The task is to find which of 13 crystals with the rock-salt structure has a volume per atom of 35.7 Å³, give or take 0.9 Å³. Each candidate is calculated in turn with PBEsol+SOC, using the unnamed code.

The following table shows the mean atomic mass of each candidate, a property available before the search begins.

| candidate | mean atomic mass (u) |
|---|---|
| YTe | 108.25 |
| GeSe | 75.80 |
| MgSe | 51.64 |
| BaTe | 132.47 |
| InTe | 121.21 |
| TlBr | 142.14 |
| RbBr | 82.69 |
| ZrC | 51.62 |
| KBr | 59.50 |
| SnTe | 123.16 |
| KI | 83.00 |
| AgBr | 93.89 |
| CaSe | 59.52 |

For crystals with the rock-salt structure, earlier results suggest a useful rule: where the mean atomic mass is higher, the volume per atom is mostly larger too. This helps decide which candidate to try.

Starting with GeSe, we find a volume per atom of 21.4 Å³. Since the value falls short, the search moves to InTe, whose mean atomic mass of 121.21 u is higher. It gives 29.2 Å³. The last result lies below the target, which calls for a higher mean atomic mass. The candidate TlBr, at 142.14 u, yields 34.9 Å³. With this, the target of 35.7 Å³ is met within the tolerance, and the search among the crystals is over.